The aim is to find, among 8 films that contain barium, one with an ionisation energy of 3.7 eV, within 0.1 eV. Candidates are calculated one by one with PBEsol in GPAW 26.7.0. Below is the band gap for each candidate, as found in earlier calculations.

\begin{tabular}{lrrr}
\hline
candidate & crystal structure & film & band gap (eV) \\
\hline
CsBaI3(010) & Pnma & 5.2 Å & 4.11 \\
Ba2ZrS4(100) & I4/mmm & 4.9 Å & 1.73 \\
BaAg2SnSe4(010) & I222 & 3.7 Å & 1.82 \\
BaSeS(010) & Cc & 9.6 Å & 1.35 \\
BaTiS4(110) & C2/c & 12.7 Å & 1.27 \\
BaH2(001) & Pnma & 3.9 Å & 2.41 \\
BaAgBi(11-20) & P6\_3/mmc & 4.9 Å & 0.80 \\
Ba2LaNbO6(010) & C2/m & 12.1 Å & 2.64 \\
\hline
\end{tabular}

Among films that contain barium, a larger band gap has mostly gone with a higher ionisation energy in earlier results. The choice follows this trend.

First: BaAg2SnSe4(010). Result: 5.7 eV. Too high. Next comes BaAgBi(11-20), with a smaller band gap of 0.80 eV. Result: 3.7 eV. That matches 3.7 eV within the tolerance. The search stops after two runs.